# Matching a wanted volume per atom in BN (P6_3/mmc) by changing the strain along [1-100] under uniaxial stress

The task is to find the strain along [1-100] under uniaxial stress at which BN (P6_3/mmc) has a volume per atom of 8.71 Å³, within 0.01 Å³. I use LDA calculations in CP2K for it. The available runs cover -3, -2, -1 and 0 %, with nothing in between.

The first result, at 0 %, is 8.78 Å³. At this point the result is too high, and stretching a crystal usually gives it more volume. That points to -1 %, and the run there gives 8.71 Å³. This lies within the tolerance, so I stop the search.